The task is to find which of 12 crystals of space group P4/mmm that contain ruthenium has a density of 8.67 g/cm³, within 0.20 g/cm³. The density is calculated for one candidate at a time with PET-OMat-S in UPET 0.3.1.

To guide the choice, here is the mean atomic mass of every candidate, known before the search.

| candidate | mean atomic mass (u) |
|---|---|
| ZnRu2Sn | 96.56 |
| RhRu | 101.99 |
| Al4NiPtRu2 | 70.48 |
| TiRu2W | 108.46 |
| RuMo | 98.51 |
| TaRhRu2 | 121.50 |
| NbRu6Mo | 99.41 |
| Al6Co3PtRu2 | 61.33 |
| PtRu | 148.07 |
| Cu3Ru | 72.93 |
| ZnRu2Si | 73.90 |
| ZnRu2Ge | 85.04 |

To choose the next candidate, the workflow relies on earlier results for crystals of space group P4/mmm that contain ruthenium: in these, a higher mean atomic mass mostly comes with a higher density.

First up is RhRu, with a result of 12.19 g/cm³. That is too high, so the next candidate has a lower mean atomic mass: Al4NiPtRu2, with 70.48 u. It gives 8.68 g/cm³. Its result is within the tolerance, so the search stops here with this crystal as the answer.